Finding the biaxial strain in the (001) plane that gives RbAlCuN2 (P-4m2) its wanted strain normal to the plane

Which biaxial strain in the (001) plane gives RbAlCuN2 (P-4m2) a strain normal to the plane of −0.3 %, within 0.1 %, is the question here, and calculations with MACE-MPA-0 in MACE 0.3.16 settle it. Only the settings -1, -0.5, +0.5 and +1 % enter the calculations, so the answer must come from among them.

The first run, at +1 %, gives −0.6 %. The current result is too low, and a crystal that is stretched in a plane usually gets thinner across it. The next run therefore uses −0.5 % and yields 0.3 %. From the last two runs, a linear estimate gives about +0.50 %. The nearest setting we can use is +0.5 %, which yields −0.3 %. The value now falls within the tolerance, which ends the search after three runs.